Tuning the lattice parameter c of NbW (Cmmm) through the pressure

We ask at which pressure the lattice parameter c of NbW (Cmmm) reaches 4.530 Å within 0.004 Å, and answer this with PBE calculations in VASP. We compute this quantity only at 0, 3, 6, 9 and 12 GPa.

The search begins at 0 GPa, which yields 4.605 Å. Because pressure usually shortens the lattice parameters and the present value is too high, we choose 3 GPa as the next setting. It gives 4.585 Å. The straight line through the two most recent points crosses the target at roughly 11.2 GPa. Running at 12 GPa, as close as the settings allow, gives 4.532 Å. This run satisfies the tolerance and completes the search.